On the pressure needed for a given band gap in SiO2 (P6_222)

The question here is the pressure at which SiO2 (P6_222) attains a band gap of 6.21 eV, within 0.01 eV, and it is answered by calculations with r2SCAN in VASP. The structures used here had been relaxed beforehand with PBE. Runs could be performed at 0, 2, 4 and 6 GPa and at no other settings.

To begin with, a run at 0 GPa gives 6.04 eV. With the first run placed at the extreme end of the range and its result too low, the search could only move in one direction. 4 GPa was therefore tried next, giving 6.16 eV.

On a straight line through the two latest results, the target falls at about 5.7 GPa, and the run at 6 GPa, the nearest available setting, gives 6.21 eV. That result is within the tolerance, and no further runs were needed.